The density of states near the Fermi level of WMoSi4 (C2/m) is to be brought to 0.286 states/eV per atom, within 0.040 states/eV per atom, by choosing the thickness of a film with (100) faces. Each run is a PBE calculation in VASP. The available settings are 3.9, 7.9, 11.8 and 15.7 Å. Runs cannot be performed anywhere else.

The first run, at 3.9 Å, gives 1.127 states/eV per atom. The first run, at the outermost setting, gave a value that is too high. With that, the search can only move in one direction. Next comes 11.8 Å, with a result of 0.427 states/eV per atom. The step was in the correct direction yet fell short, so we move further, to 15.7 Å, and obtain 0.310 states/eV per atom. The result agrees with the target of 0.286 states/eV per atom within the tolerance, so no further runs are needed.